The aim was a minimum optical phonon frequency of 166.1 cm⁻¹ for RuO2 (rutile), within 0.7 cm⁻¹, by adjusting the biaxial strain in the (001) plane. All runs were PBEsol calculations in the unnamed code. We can run at -2.25, -1.5, -0.75 and 0 %, but not at anything in between or beyond those.

I started at 0 %, which gave 180.0 cm⁻¹. The first run used a setting at one end of the range, and its result was too high. That leaves only the settings on one side, so I tried -0.75 % next, which gave 176.2 cm⁻¹.

Fitting a straight line to the last two runs points to about -2.74 %. The run at -2.25 %, as close to that as the settings allow, gave 166.5 cm⁻¹. That falls within the tolerance, so no further runs were needed.